## Which strain along [100] under uniaxial stress gives the target mean nearest-neighbour distance for SiGeSn2 (Cm)

I searched for the strain along [100] under uniaxial stress that gave SiGeSn2 (Cm) a mean nearest-neighbour distance of 2.5197 Å within 0.0004 Å, calculating each setting with GFN1-xTB in tblite 0.8.0. Only the settings -0.8, 0, +0.8 and +1.6 % were available for runs, so I could not check anything in between.

The starting point was 0 %, and the run there gave 2.5173 Å. Since stretching a crystal usually moves its atoms apart and the current value was too low, the next run went to +1.6 %. That run gave 2.5228 Å. A straight line through the last two runs reached the target at about +0.70 %. The nearest available setting was +0.8 %, which gave 2.5199 Å. The result was within the tolerance, which ended the search after three runs.